Using AM05 in VASP, the volume per atom of V3Sn (Pm-3n) is calculated at several values of the share of V replaced by Nb until it comes to 18.108 Å³, within 0.100 Å³. The available settings are 0, 16.7, 66.7, 83.3 and 100 %. Runs at other values are not possible.

A first calculation at 100 % gives 18.303 Å³. Next run: 66.7 %, which gives 17.217 Å³. It was chosen because the first run used a setting at one end of the range and gave too high a value, so all remaining candidates lie on one side. Between 66.7 % and 100 % the value passes the target, so the next setting is 83.3 %. The result is 17.776 Å³. Result: no setting found. Between 83.3 % and 100 % there is no further setting to try, and the target 18.108 Å³ lies between their results without either being within the tolerance. Closest: 100 %, 18.303 Å³. Estimated crossing by a straight line: about 94 %.